Crystals that contain sodium: identification of a crystal with a specified minimum direct gap

Which of 9 crystals that contain sodium has a minimum direct gap of 2.4 eV, within 0.1 eV? The minimum direct gap is calculated with HSE06 in VASP, one candidate at a time. The calculations used structures previously relaxed with r2SCAN.

The mean atomic mass, already known, is listed for each candidate:

| candidate | structure | mean atomic mass (u) |
|---|---|---|
| Na3In2CoO6 | C2/m | 37.8 |
| NaLi2Sb | Heusler | 39.7 |
| Na3AsS4 | I-42m | 34.0 |
| NaCdSb | P4/nmm | 85.7 |
| NaLi2As | Heusler | 27.9 |
| NaGaHg2Se3S | Cm | 95.4 |
| NaLi2P | Heusler | 17.0 |
| NaCdSb | Pnma | 85.7 |
| Na2Ta4O11 | R-3c | 55.6 |

The selection was guided by earlier results for crystals that contain sodium, according to which those with a higher mean atomic mass mostly have a smaller minimum direct gap.

First run, NaCdSb (Pnma): minimum direct gap 0.7 eV. Too low. Next is NaLi2Sb, whose mean atomic mass is lower (39.7 u). Result: 2.4 eV. This result meets the target of 2.4 eV, so the crystal sought has been found, after two runs.